A wanted transverse speed of sound and where to find it among crystals of space group Pm

Using MACE-MPA-0+D3(BJ) in MACE, we calculate the transverse speed of sound of 11 crystals of space group Pm one at a time until we find one that reaches 1.447 km/s within 0.090 km/s. Each candidate's mean nearest-neighbour distance is already available from earlier calculations, and the table below sets these values out.

```
candidate       mean nearest-neighbour distance (Å)
Mg2Zn5CdO8                                    1.990
Mg2Zn4Ga3InO12                                1.969
HfSiGeSnO8                                    1.909
Al3SbAs2                                      2.477
HfZnAl2N4                                     1.920
Ga4Te2SeS                                     2.463
Bi5Sb3Se12                                    2.761
Ga3SbAs2                                      2.485
In3SbAs2                                      2.677
Al2Ga6P7N                                     2.258
Sc2AlGaIn2N6                                  2.157
```

Earlier results for crystals of space group Pm show that those with a larger mean nearest-neighbour distance mostly have a lower transverse speed of sound, and this guides our choice among the candidates.

Beginning with HfZnAl2N4, we find a transverse speed of sound of 3.590 km/s.

As the last result is too high, we pick In3SbAs2, whose mean nearest-neighbour distance of 2.677 Å is larger, and find 1.782 km/s.

This is too high, so a crystal with a larger mean nearest-neighbour distance is chosen next: Bi5Sb3Se12, with a mean nearest-neighbour distance of 2.761 Å. It gives 1.395 km/s.

This crystal thus meets the target of 1.447 km/s within the tolerance, and the search is complete after three runs.